## A search through point defects in crystals that contain nitrogen for a specific change in volume per atom

Out of 10 point defects in crystals that contain nitrogen, the goal is one with a change in volume per atom of -2.367 %, within 0.100 %. Candidates are calculated one after another with PET-OMAD-S in UPET. For each candidate, the distance to the site's neighbours is known from earlier work. The table lists them.

| candidate | crystal structure | defect | mean distance to neighbours (Å) |
|---|---|---|---|
| HfNb2Mo3N6 | P-6m2 | 4.17% C | 2.1611 |
| AlGa3As2N2 | P3m1 | 12.5% Te | 2.5577 |
| Ga2InN3 | Cmc2_1 | 25% Si | 1.8243 |
| WMo7N8 | P2/m | 12.5% O | 2.2436 |
| Ge2SiN4 | Pm | 16.7% Sb | 1.9870 |
| Sc2Al2InN5 | R3m | Ge-doped, cell of 40 atoms | 2.1263 |
| TaNbN | Cm | 16.7% C | 2.1505 |
| TaNbN2 | P-6 | 16.7% C | 2.1472 |
| Zr8N5 | P-4m2 | 12.5% Sn | 2.3745 |
| InN | rock salt | P-doped, cell of 32 atoms | 2.4993 |

For point defects in crystals that contain nitrogen, previous results suggest that the distance to the site's neighbours and the change in volume per atom tend to rise together. So a candidate with a larger distance to the site's neighbours is likely to have a larger change in volume per atom as well.

I started with Ge-doped Sc2Al2InN5, which gives -1.209 %. We are above the target, so I chose Ge2SiN4 with 16.7% Sb, which has a smaller distance to the site's neighbours (1.9870 Å). The calculation gives 2.199 %. The result for Ge2SiN4 with 16.7% Sb moved away from the target. The distance to the site's neighbours is a guide here, not the whole story. We are above the target, so I chose Ga2InN3 with 25% Si, which has a smaller distance to the site's neighbours (1.8243 Å). The calculation gives -2.409 %. So this crystal is the one, found after three runs.